The aim is to find which of 9 films with (11-20) faces has a work function of 3.480 eV, to within 0.050 eV. The work function is calculated with PBEsol in the unnamed code, one candidate at a time.

The following table lists the mean nearest-neighbour distance of the candidates, drawn from calculations carried out earlier.

| candidate | crystal structure | film | mean nearest-neighbour distance (Å) |
|---|---|---|---|
| Al6NiCuPt2(11-20) | P3m1 | 6.2 Å | 2.46 |
| HfTiNbN3(11-20) | P3m1 | 9.3 Å | 2.08 |
| ZnBe6Ni(11-20) | R-3m | 3.7 Å | 2.17 |
| TaGe2(11-20) | P6_222 | 4.1 Å | 2.64 |
| Si2Ge3C(11-20) | P3m1 | 7.4 Å | 2.17 |
| ZrTiC2(11-20) | R-3m | 9.5 Å | 2.12 |
| Hf2Ti2C3N(11-20) | R-3m | 6.3 Å | 2.05 |
| Pd3Pt2Te5(11-20) | – | 10 Å, Pt at the surface | 2.69 |
| HfCu2P2(11-20) | P-3m1 | 9.4 Å | 2.33 |

In earlier results for films with (11-20) faces, a larger work function was mostly found where the mean nearest-neighbour distance was larger. This relation, limited to films with (11-20) faces, is used to select candidates. For Hf2Ti2C3N(11-20), the first candidate, the work function comes out at 3.388 eV. Since the result falls short of the target, ZrTiC2(11-20) is chosen next for its larger mean nearest-neighbour distance of 2.12 Å. Its value is 3.500 eV. The search therefore ends here, after two runs, with this crystal as the answer.